PET-OMat-S calculations in UPET are used to find at which biaxial strain in the (0001) plane the volume per atom of HfMoN2 (P-3m1) equals 10.6 Å³, within 0.1 Å³. The accessible settings are limited to -3, -1.5, 0, +1.5 and +3 %, and no intermediate values can be run.

The first run, at +3 %, gives 11.5 Å³. Because stretching a crystal usually gives it more volume, a value that is too high indicates which side to search next. The choice is +1.5 %, giving 11.2 Å³.

From a linear estimate through the last two runs, the target lies near −1.5 %. The run at −1.5 %, the closest available, gives 10.9 Å³. The last two runs, joined by a straight line, put the target near −4.5 %. −3 % is the closest available setting and gives 10.6 Å³. This is within the tolerance of the target, and the search ends.